Target: a mean nearest-neighbour distance of 2.45 Å, within 0.03 Å, among 9 crystals of space group Cm. Each candidate is calculated separately with MACE-MPA-0 in MACE. Known mean atomic mass for all candidates:

\begin{tabular}{lr}
\hline
candidate & mean atomic mass (u) \\
\hline
Mg5ZnAl3GaO12 & 24.1 \\
Y3TiO6 & 41.1 \\
Si3Sn2C5 & 38.2 \\
PdPtSiGe & 100.6 \\
MgHg3Te4 & 142.1 \\
AlGa4InAs6 & 72.5 \\
Ga3InAs4 & 78.0 \\
AlGaSe3 & 66.7 \\
NiPtRu2 & 114.0 \\
\hline
\end{tabular}

Among crystals of space group Cm, a higher mean atomic mass has mostly gone with a larger mean nearest-neighbour distance in earlier results, so the search uses that as a guide.

First candidate: MgHg3Te4. Its mean nearest-neighbour distance comes out at 2.85 Å. Too high. Going to a lower mean atomic mass, I picked PdPtSiGe (100.6 u), which gives 2.47 Å. This result fits, so this crystal is the answer and the search ends.